Using VASP with PBEsol, we locate the share of In replaced by Al at which GaInSbAs (P2) reaches a volume per atom of 28.461 Å³ to within 0.100 Å³. The available settings are limited to 0, 33.3, 66.7 and 100 %.

We start at 66.7 % and obtain 26.617 Å³.

The value falls short of the target. To find the direction, we run a second calculation at 0 %, which gives 28.399 Å³. This lies within the tolerance of the target, and the search ends here.